Among 11 crystals of space group F-43m, we seek one whose transverse speed of sound equals 2.9 km/s within 0.1 km/s, evaluating the candidates one after another with PET-OMat-S in UPET 0.3.1. For each candidate, the mean nearest-neighbour distance has already been calculated, and these values are collected in the following table.

| candidate | mean nearest-neighbour distance (Å) |
|---|---|
| Ti2CoSi | 2.606 |
| LuInCuAu | 2.918 |
| KNdMgHg | 3.435 |
| Na4WMoO8 | 1.977 |
| NbNiCu2 | 2.579 |
| ZrTiIrMo | 2.786 |
| Fe2CoSn | 2.586 |
| Zr5SnN8 | 2.144 |
| K2InTl | 3.565 |
| TiCo4W | 2.470 |
| TiCo4Mo | 2.468 |

Since earlier results for crystals of space group F-43m show a larger mean nearest-neighbour distance mostly accompanying a lower transverse speed of sound, the search among them relied on this tendency.

The first calculation, for LuInCuAu, yields 1.5 km/s. To raise the result, we choose a crystal with a smaller mean nearest-neighbour distance, Zr5SnN8 at 2.144 Å, which gives 3.7 km/s. A straight line through the last two results puts the target at a mean nearest-neighbour distance of about 2.425 Å. Of the remaining candidates, TiCo4Mo comes closest (2.468 Å), and it gives 3.5 km/s. With the result too high, the search moves to ZrTiIrMo, whose mean nearest-neighbour distance of 2.786 Å is larger, and obtains 2.6 km/s. Following a linear estimate of about 2.680 Å for the mean nearest-neighbour distance, we choose Ti2CoSi, the closest remaining candidate at 2.606 Å, and obtain 2.9 km/s. Since this result lies within the tolerance, the crystal is the one sought, and no further candidates were needed.